This search goes through 12 crystals of space group Amm2, calculating one net spin moment per atom at a time with PBE in SIESTA 5.4.2, until one comes within 0.070 μB of 0.396 μB. The structures used here come from an earlier relaxation with PBEsol, not with the method of the present calculations.

We start from the density of states near the Fermi level of each candidate, which earlier calculations have already provided:

```
candidate	DOS within 0.2 eV of the Fermi level (states/eV per atom)
Co3NiSi2	0.91
Fe4Co2NiPt	0.81
Nb2CrWN4	0.36
FeNi3B4	0.39
TiAlBi2O6	0.34
Al2Co3Ni	0.91
In2Co3Ni	1.33
VMnB2	0.64
Fe3CoNiPd	0.82
Fe5Co3NiPt	0.92
Co3PtSi4	0.57
Co3NiSn2	1.23
```

Among crystals of space group Amm2, earlier results suggest that the net spin moment per atom is mostly larger when the density of states near the Fermi level is higher. The search makes use of this trend. First, we calculate Co3PtSi4. The result is 0.168 μB. The value falls short of the target, so we go to a higher density of states near the Fermi level. For VMnB2 (density of states near the Fermi level 0.64 states/eV per atom), the result is 0.364 μB. That is close enough to 0.396 μB, and the search among the crystals is complete.